The mean nearest-neighbour distance of RuGe2 (fluorite) as a function of thickness of a film with (111) faces, with a search for a target value

I look for the thickness of a film with (111) faces at which the mean nearest-neighbour distance of RuGe2 (fluorite) comes to 2.5034 Å, within 0.0010 Å, using MACE-MPA-0 in MACE. Runs were possible only at 6.8, 10.2, 13.5 and 16.9 Å, so the answer is limited to these settings.

Starting at 13.5 Å, I get 2.5177 Å. The value is too high. With only one run the direction is unknown, so I try 10.2 Å next, which gives 2.5162 Å. That moved in the right direction but fell short, so the next run is at 6.8 Å, further on, with 2.5027 Å. This is within the tolerance, so I stopped after three runs.